Calculations with PET-OMat-S in UPET, one candidate at a time, should find which of 14 crystals of space group P-6m2 has a Debye temperature of 406.5 K within 20.0 K. The following table collects the mean nearest-neighbour distance of the candidates, as earlier calculations give it.

```
candidate	mean nearest-neighbour distance (Å)
Ni7Si4	2.31
Fe7Si4	2.32
Cr2BiSb	2.78
Ta4Cr3WN8	2.13
Ta2W3CN4	2.19
Pt3Ru3W2	2.73
Zr3W2N5	2.22
CaLiGa	2.94
Ir3Ru3W2	2.71
ZrHf3	3.13
Co2Ni2SiGe	2.33
HfW5N6	2.18
TaW2Mo2C5	2.20
TiTa2Nb2N5	2.22
```

Earlier results for crystals of space group P-6m2 show that those with a larger mean nearest-neighbour distance mostly have a lower Debye temperature, and this guides the choice of the next candidate.

The search starts with CaLiGa, whose Debye temperature comes out as 265.6 K.

Too low, so we pick a crystal with a smaller mean nearest-neighbour distance, namely Ir3Ru3W2 at 2.71 Å. It yields 429.5 K.

A linear estimate gives a mean nearest-neighbour distance of about 2.74 Å. Pt3Ru3W2 comes nearest among the remaining candidates, with 2.73 Å, and its result is 378.5 K.

The search ends here without a match. The results so far, together with the rule that guides the search, place the wanted crystal at a mean nearest-neighbour distance between 2.71 Å and 2.73 Å, but none of the untried candidates falls in that range. The closest result is that of Ir3Ru3W2, at 429.5 K.